Using PW91 in SIESTA 5.4.2, we search for the pressure at which the volume per atom of BaSe (rock salt) equals 36.51 Å³, give or take 0.09 Å³. Since calculations could be done at 0, 0.5, 1 and 2 GPa only, the question must be answered among these values.

The search opens with a run at 0 GPa, which gives 36.97 Å³. 1 GPa is the next choice: the value is too high, and pressure lowers the volume per atom. It yields 36.05 Å³. The linear estimate from the last two runs is about 0.50 GPa. The nearest setting we can use is 0.5 GPa, giving 36.48 Å³. We have thus reached 36.51 Å³ within the tolerance, and the search finishes here.

For reference, the table below gathers all the runs, in the order in which they were made.

```
pressure (GPa)  volume per atom (Å³)
0                              36.97
1                              36.05
0.5                            36.48
```